Which strain along [001] under uniaxial stress gives Si2GeN4 (Pm) a volume per atom of 11.011 Å³, within 0.007 Å³? Calculations with SevenNet-0+D3(BJ) in SevenNet settle this. The workflow accepts only -1.6, -0.8, 0, +0.8 and +1.6 % as settings, so the answer has to come from this list.

At +1.6 %, the first calculation yields 11.128 Å³.

With the value too high, we turn to 0 %, because stretching a crystal usually gives it more volume. This run gives 11.063 Å³.

A straight line through the last two points meets the target at roughly −1.28 %. At −1.6 %, the nearest setting, we get 10.996 Å³.

We take −0.8 % next, as the target lies between the values at −1.6 % and 0 %. This run gives 11.030 Å³.

Between −1.6 % and −0.8 % there is no further setting to try, and neither result falls within the tolerance of the target. The best we have is −1.6 %, which gives 10.996 Å³. Interpolating linearly, 11.011 Å³ would lie at about −1.25 %.

The following table collects the runs described above in the order in which they were carried out.

| strain (%) | volume per atom (Å³) |
|---|---|
| 1.6 | 11.128 |
| 0 | 11.063 |
| −1.6 | 10.996 |
| −0.8 | 11.030 |